Finding a target lattice parameter a among crystals with the spinel structure that contain oxygen

Calculations with PBEsol in VASP 6.6.1 are used to identify which of 14 crystals with the spinel structure that contain oxygen has a lattice parameter a of 8.4254 Å, to within 0.0200 Å. They are done one candidate at a time.

The following table gives the known mean atomic mass of every candidate.

| candidate | mean atomic mass (u) |
|---|---|
| Cd2SiO4 | 45 |
| MgCo2O4 | 29 |
| AlFe2O4 | 29 |
| MgRh2O4 | 42 |
| MgIr2O4 | 68 |
| HfZn2O4 | 53 |
| Pd2SiO4 | 44 |
| Co2SiO4 | 30 |
| CaCo2O4 | 32 |
| MgTi2O4 | 26 |
| LiTi2O4 | 24 |
| Cr2CdO4 | 40 |
| Mg2SnO4 | 33 |
| CuRh2O4 | 48 |

Among crystals with the spinel structure that contain oxygen, a higher mean atomic mass has mostly been found together with a larger lattice parameter a in earlier results. The search makes use of this.

The calculation for Mg2SnO4, the first candidate, yields 8.5802 Å. This is too high, so a crystal with a lower mean atomic mass is chosen next: MgTi2O4, with a mean atomic mass of 26 u. It gives 8.4306 Å. The result falls within the tolerance, and the search among the crystals stops here after two runs.